Among 14 crystals that contain oxygen, one with a volume per atom of 23.617 Å³, within 0.400 Å³, is sought. The volume per atom is calculated for one candidate at a time at the PBE level with VASP.

Known values of the mean atomic mass are given for all candidates in the following table.

```
candidate           mean atomic mass (u)
Zn4SeO3 (Amm2)                        49
BaZrSnPbO6 (P4mm)                     65
Sr2SeO (R-3m)                         68
RbIO3 (R3m)                           52
PbCO3 (Pnma)                          53
ZrGeO4 (P2_1)                         38
GaHO2 (Pmn2_1)                        26
YFeBi2O6 (R3)                         66
Ba2TiTaO6 (P4/mmm)                    60
HfTiGe2O6 (P4/mmm)                    47
ScAl3O6 (P-3m1)                       22
TiCr3O6 (R3)                          30
Li5VP2O9 (I4/mcm)                     17
Na2NbZnO4 (P-6m2)                     34
```

In previous results for crystals that contain oxygen, the mean atomic mass and the volume per atom tend to rise together, so a higher mean atomic mass is taken to indicate a larger volume per atom when candidates are selected.

1. For TiCr3O6, chosen as the starting candidate, the volume per atom is found to be 9.982 Å³.
2. Since this result is too low, a crystal with a higher mean atomic mass is selected next: Sr2SeO, with 68 u, which gives 23.823 Å³.

The target of 23.617 Å³ is thus met by this crystal, and no further candidates were examined.